Question: which biaxial strain in the (10-10) plane brings the density of ZnHgTeSe (R3m) to 7.294 g/cm³, within 0.010 g/cm³? We use LDA calculations in CP2K to find out. Only the settings -3, -2, -1 and 0 % can be used for the runs.

We start at 0 %. The result is 7.089 g/cm³. The current value is too low. Because stretching a crystal usually lowers its density, the next setting is -2 %. This run gives 7.219 g/cm³. A straight line through the last two points crosses the target near -3.2 %. The closest setting we can run is -3 %. It gives 7.289 g/cm³. We are close enough to 7.294 g/cm³ now, so we stop. In total we made three runs.